Searching crystals that contain silver for a given cohesive energy

Calculations with Hartree-Fock, run in VASP, are made one candidate at a time to find which of 14 crystals that contain silver reaches a cohesive energy of 1.0 eV/atom, within 0.1 eV/atom. Structural relaxation was done beforehand, with r2SCAN. Already available for all candidates is the mean atomic mass, shown in the table.

| candidate | mean atomic mass (u) |
|---|---|
| AgCSN (R3m) | 41.49 |
| AgGaS2 (P3m1) | 60.43 |
| AlAgSe2 (P3m1) | 73.20 |
| Ag3P (R-3m) | 88.65 |
| AgGeBO4 (I-4) | 36.47 |
| AlAgS2 (P3m1) | 49.74 |
| GaAgO2 (P3m1) | 52.40 |
| AgSiBO4 (I-4) | 30.11 |
| GaAgO2 (R-3m) | 52.40 |
| GaAgSe2 (P-4m2) | 83.88 |
| AlAgO2 (P3m1) | 41.71 |
| AlAgO2 (R-3m) | 41.71 |
| AgAsN2 (I-42d) | 52.70 |
| AgPN2 (I-42d) | 41.71 |

Within crystals that contain silver, those with a higher mean atomic mass have mostly shown a lower cohesive energy in earlier results, and this guides the search.

The search begins with AgCSN. Its cohesive energy is 2.4 eV/atom.

To bring the value down, the search moves to a higher mean atomic mass. With 73.20 u, AlAgSe2 is chosen, and it gives 2.0 eV/atom.

The result lies above the target. The next candidate therefore has a higher mean atomic mass: Ag3P, at 88.65 u, which gives 1.0 eV/atom.

This crystal meets the target within the tolerance, which ends the search after three runs.